### A search among crystals with the zinc-blende structure for a chosen volume per atom

My question here is which of 10 crystals with the zinc-blende structure reaches a volume per atom of 24.9 Å³, with a tolerance of 0.9 Å³. I answered it by calculating candidates one after another with revPBE+D4 in the unnamed code. The table below gives the mean atomic mass of every candidate, which was known before the search began.

```
candidate  mean atomic mass (u)
CdS                          72
SiC                          20
GaN                          42
CdSe                         96
InP                          73
ZnSe                         72
BN                           12
HgSe                        140
CdTe                        120
SnS                          75
```

In earlier results for crystals with the zinc-blende structure, the mean atomic mass and the volume per atom have mostly risen together, a higher mean atomic mass going with a larger volume per atom. I follow this trend in picking the next candidate.

1. I began with SiC, for which the volume per atom comes out as 10.2 Å³.
2. As the value is too low, I went on to InP, whose mean atomic mass of 73 u is higher. The calculation gives 25.4 Å³.

This is the crystal I was looking for, so the search ends here, after two runs.